Searching crystals of space group Fmm2 for a target volume per atom

The question is which of 9 crystals of space group Fmm2 has a volume per atom of 21.6 Å³, within 0.6 Å³. The volume per atom is calculated with r2SCAN+rVV10 in the unnamed code, one candidate at a time. Each candidate has a known mean atomic mass. These values are listed here.

```
candidate     mean atomic mass (u)
ScB2N3                       18.10
Cs4Ag3AuO4                   93.02
InB2Sb3                      83.62
AlGa2N3                      34.74
BAs                          42.87
AlP2N3                       21.83
BN                           12.41
MnCrAl2Cl4O4                 30.56
BP                           20.89
```

Earlier results for crystals of space group Fmm2 show a trend. Those with a higher mean atomic mass mostly have a larger volume per atom. This trend guides the choice of candidates.

Candidate one is AlGa2N3. Its calculated volume per atom is 12.4 Å³. This lies below the target. Next is InB2Sb3, whose mean atomic mass is higher, at 83.62 u. Its result is 25.8 Å³. The value is too high. The next crystal, BAs, has a lower mean atomic mass of 42.87 u. The result is 19.0 Å³. Result: none found. The mean atomic mass sought lies between 42.87 u and 83.62 u, judging by the search rule and the data gathered. Every candidate inside that window has already been tried. The best result belongs to BAs, at 19.0 Å³.